### Crystals of three elements: identification of a crystal with a specified effective hole mass

Calculations with PBE+D3 in CP2K were performed for one candidate at a time, to identify which of 10 crystals of three elements has an effective hole mass of 1.58 mₑ within 0.07 mₑ. Prior to these calculations, the crystal structures were relaxed with PBEsol.

Earlier calculations give the following values of the minimum direct gap for the candidates.

| candidate | minimum direct gap (eV) |
|---|---|
| Si3SnO8 (R3m) | 3.2 |
| BaClF (P4/nmm) | 5.4 |
| Al5As2P3 (I-4m2) | 1.6 |
| Al5In2P7 (I-4m2) | 1.5 |
| AlGa4As5 (Imm2) | 0.6 |
| CaCd2P2 (P-3m1) | 1.0 |
| SiGe3O8 (R-3) | 1.5 |
| Ca4As2O (I4/mmm) | 1.4 |
| Cd5SeS4 (R3m) | 0.8 |
| Si2N2O (Cmc2_1) | 5.8 |

Earlier results for crystals of three elements show that those with a larger minimum direct gap mostly have a larger effective hole mass. This trend guided the choice of candidates.

Starting with Al5In2P7, the effective hole mass comes out as 0.33 mₑ.

The result is too low. The next candidate, BaClF, has a larger minimum direct gap (5.4 eV) and gives 1.50 mₑ.

A straight line through the last two points reaches the target at a minimum direct gap of about 5.7 eV. Among the candidates not yet calculated, Si2N2O (5.8 eV) is closest and yields 2.25 mₑ.

The search was stopped after three runs. According to the results so far and the rule used to select candidates, the sought crystal should have a minimum direct gap in the range 5.4 eV to 5.8 eV. No untried candidate lies in this range, and the closest value obtained was 1.50 mₑ, for BaClF.